At which biaxial strain in the (001) plane does Ta4Se5S3 (Pm) have a volume per atom of 20.938 Å³? A deviation of up to 0.030 Å³ is accepted. The search uses PBE+D3(BJ) calculations run in GPAW. No runs can be made at settings other than -1, -0.5, 0, +0.5 and +1 %.

Run 1: 0 %. Result: 20.613 Å³. Status: the value is too low. Known relation: stretching a crystal usually gives it more volume. Next setting: +1 %. Result: 20.957 Å³. This matches the target of 20.938 Å³ closely enough. The search ends. By interpolation, the setting for exactly 20.938 Å³ is about +0.945 %.